Among 11 crystals of three elements, which one has a minimum optical phonon frequency of 104.6 cm⁻¹, to within 4.0 cm⁻¹? Candidates are calculated one after the other with PBEsol in VASP.

Values of the bulk modulus from earlier calculations are available for each candidate and are shown in the table below.

| candidate | structure | bulk modulus (GPa) |
|---|---|---|
| In2SiF6 | Fm-3m | 25 |
| Al4Bi3As | P-4m2 | 48 |
| WSiC2 | P-4m2 | 223 |
| HfSiS | P4/nmm | 149 |
| InBAs2 | P-4m2 | 83 |
| ZnCd3S4 | P-4m2 | 65 |
| RbCaF3 | cubic perovskite | 54 |
| Ga2In3P5 | Imm2 | 73 |
| CdGeN2 | R3m | 130 |
| HfVN2 | P-6m2 | 298 |
| YRu2P2 | I4/mmm | 182 |

For crystals of three elements, previous results indicate that the minimum optical phonon frequency is mostly higher where the bulk modulus is higher. The next candidate is chosen on this basis. The first candidate is Al4Bi3As, whose minimum optical phonon frequency comes out as 33.1 cm⁻¹. Being below the target, this result points to a crystal with a higher bulk modulus. YRu2P2, whose bulk modulus is 182 GPa, gives 114.8 cm⁻¹. From the last two results, a linear estimate indicates a bulk modulus of approximately 165 GPa. The next candidate is therefore HfSiS (149 GPa), with the result 103.3 cm⁻¹. With this result the search is complete after three runs. The crystal matches 104.6 cm⁻¹ within the tolerance.